The minimum direct gap of GaPO4 (P3_121) depends on the biaxial strain in the (0001) plane, and PBE runs in GPAW are used to find where it reaches 4.949 eV, within 0.005 eV. A prior relaxation with LDA provided the crystal structures for these calculations. Runs are available only at the following settings: 0, +1.2, +2.4 and +3.6 %.

The search starts at +1.2 %, where the result is 4.979 eV. This is too high, and one run does not show which way to go. A second run at +2.4 % gives 4.947 eV. This value is close enough to the target, and the search stops here. Between the runs, interpolation gives about +2.33 % for exactly 4.949 eV.